Which of 13 crystals that contain germanium has a mean nearest-neighbour distance of 2.32 Å, within 0.03 Å? To find out, we calculate the mean nearest-neighbour distance of one candidate after another with optB88-vdW in VASP 6.6.1.

For all candidates, the mean atomic mass is known in advance. The values are as follows.

\begin{tabular}{lr}
\hline
candidate & mean atomic mass (u) \\
\hline
GeBi3SbTe7 (P3m1) & 142.88 \\
Pd2PtIrGe4 (Pm) & 111.33 \\
Ge3C (P-4m2) & 57.48 \\
GeCO4 (I-4) & 24.77 \\
NbGe2 (I4/mmm) & 79.39 \\
Ge2SeS (R-3m) & 64.07 \\
Ru4Ge3C (R3) & 79.27 \\
SrCuPdGe2 (I-4m2) & 80.57 \\
MgGeN2 (Pna2\_1) & 31.24 \\
BaAlGeF (P4/nmm) & 63.98 \\
CoNiGe2 (Pmc2\_1) & 65.72 \\
GeSe2 (Ibam) & 76.86 \\
GeSn3O8 (Immm) & 46.40 \\
\hline
\end{tabular}

Earlier results for crystals that contain germanium show that those with a higher mean atomic mass mostly have a larger mean nearest-neighbour distance. This guides the choice of the next candidate. For Ge3C, the first crystal calculated, the result is 2.21 Å. Since the value is too low, the next candidate is CoNiGe2, with a higher mean atomic mass of 65.72 u. Its result is 2.34 Å. This crystal is the one sought, and the search ends with two runs in total.